Here the strain along [11-20] under uniaxial stress is varied until the mean nearest-neighbour distance of Si5Ge (P3m1) lies within 0.0006 Å of 2.3515 Å. Every run uses Tersoff and the program LAMMPS. We are restricted to the settings -2.4, -1.2, 0, +1.2 and +2.4 %, since runs are possible at these and at no others.

Starting at 0 %, the result is 2.3608 Å. It is known that stretching a crystal usually moves its atoms apart. With the present result too high, that points us towards -2.4 %, and the calculation there gives 2.3515 Å. We are within the tolerance, so the search is complete.